**Finding the pressure that gives Sc2Ge2Te5 (R3m) the wanted lattice parameter a**

The question addressed here is at which pressure the lattice parameter a of Sc2Ge2Te5 (R3m) reaches 4.110 Å, within 0.002 Å, and calculations with CP2K at the rev-vdW-DF2 level are used to answer it. Because runs can be performed only at 0, 0.5, 1 and 1.5 GPa, the discussion that follows is confined to these settings.

The opening run is made at 0.5 GPa and returns 4.097 Å.

The result so far was too low, and since pressure usually shortens the lattice parameters, the next run used 0 GPa, which gave 4.111 Å. As this result falls within the tolerance around the target of 4.110 Å, the search stopped at this point.